This section determines, by calculation with PBE in Quantum ESPRESSO 7.5, the pressure that gives Fe2Co2N (P4/mmm) a volume per atom of 10.082 Å³ to within 0.020 Å³. At settings other than 0, 2.5, 5, 7.5 and 10 GPa, no runs could be done.

The first run, at 0 GPa, gives 10.545 Å³. It is known that pressure lowers the volume per atom. With the current value too high, the search therefore moves to 5 GPa, where the result is 10.303 Å³. A straight line fitted through the two latest points meets the target near 9.6 GPa. The closest setting available, 10 GPa, yields 10.088 Å³. With this value the tolerance is met, and the search is complete.